The target is an effective hole mass of 0.67 mₑ ± 0.01 mₑ for As2Se3 (single layer). The share of Se replaced by S is varied and each setting is evaluated with LDA in GPAW. Input structures were relaxed with PBEsol in a separate step. Calculations are available only at the following settings: 0, 33.3, 50, 83.3 and 100 %.

At 33.3 %, the initial calculation yields 0.41 mₑ. Too low. To determine the trend, a second run is made at 0 %, yielding 0.39 mₑ. The step went the wrong way. A run on the opposite side, at 50 %, gives 0.54 mₑ. A linear fit to the two most recent results places the target near 93 %. At 100 %, the nearest setting available, the result is 0.67 mₑ. This agrees with the target within the tolerance. The search ends after four runs.